Finding the biaxial strain in the (001) plane at which Sr3NbGaO7 (I4mm) reaches a target strain normal to the plane

The question is at which biaxial strain in the (001) plane the strain normal to the plane of Sr3NbGaO7 (I4mm) reaches -2.04 %, within 0.20 %. This can be answered with calculations using PBEsol in VASP. Runs can be set up at -2, -1, +1 and +2 %, but not at any setting other than these.

A first run at -1 % comes out at 1.27 %. Here it helps to recall that a crystal that is stretched in a plane usually gets thinner across it. The value is currently too high, so the next run uses +2 % and gives -2.03 %. This result is close enough to -2.04 %, and the search ends after two runs.